# Locating the biaxial strain in the (001) plane at which Ni2Cu3 (C2/m) reaches the wanted density

Task for Ni2Cu3 (C2/m): tune the biaxial strain in the (001) plane until the density hits 8.873 g/cm³, within 0.020 g/cm³. All runs use PET-OMat-S in UPET. The only settings we can calculate are -2.4, -1.2, 0, +1.2 and +2.4 %.

First run at -1.2 %: 9.161 g/cm³.
So far the value is too high, and stretching a crystal usually lowers its density. This points to 0 % as the next setting. It gives 9.058 g/cm³.
From the last two runs a straight line gives roughly +2.2 %. We take +2.4 % as the nearest setting. Result: 8.870 g/cm³.
This is within the tolerance, so the search stops here.